Calculations with PET-OMat-S in UPET are used to find out at which share of Zr replaced by Ta the density of Zr6NiGe2 (P-62m) equals 10.290 g/cm³, within 0.400 g/cm³. Only the following settings are available for runs: 0, 33.3, 50, 83.3 and 100 %.

At 33.3 %, the starting point, the result is 9.239 g/cm³.

This is too low, and one run cannot tell us which way to go. A second run at 83.3 % gives 12.886 g/cm³.

A straight line through the last two runs reaches the target at about 48 %. The nearest available setting is 50 %, which gives 10.420 g/cm³.

We have reached the target of 10.290 g/cm³ within the tolerance, which ends the search.